Using GPAW 26.7.0 with HSE06@PBE, we calculate the band gap of 12 crystals of space group R3c one at a time, until one reaches 5.70 eV within 0.20 eV. All crystal structures used here come from an earlier relaxation with r2SCAN. Below, every candidate appears with its known mean atomic mass.

```json
[
  {"candidate": "Au3PS3", "mean atomic mass (u)": 103},
  {"candidate": "Ag3BiS3", "mean atomic mass (u)": 90},
  {"candidate": "NaNbO3", "mean atomic mass (u)": 33},
  {"candidate": "K3SbSe4", "mean atomic mass (u)": 69},
  {"candidate": "CsGeF3", "mean atomic mass (u)": 53},
  {"candidate": "NaBiO3", "mean atomic mass (u)": 56},
  {"candidate": "GaInS3", "mean atomic mass (u)": 56},
  {"candidate": "CsSnF3", "mean atomic mass (u)": 62},
  {"candidate": "AgNbO3", "mean atomic mass (u)": 50},
  {"candidate": "LiTaO3", "mean atomic mass (u)": 47},
  {"candidate": "AlGaO3", "mean atomic mass (u)": 29},
  {"candidate": "CsPbF3", "mean atomic mass (u)": 79}
]
```

Guiding the search is a trend seen earlier in crystals of space group R3c, whose members with a higher mean atomic mass mostly show a smaller band gap. First up is AgNbO3: 4.06 eV. The value lies below the target. Next is AlGaO3, whose mean atomic mass of 29 u is lower, and it gives 5.80 eV. This crystal is the one sought, so the search ends after two runs.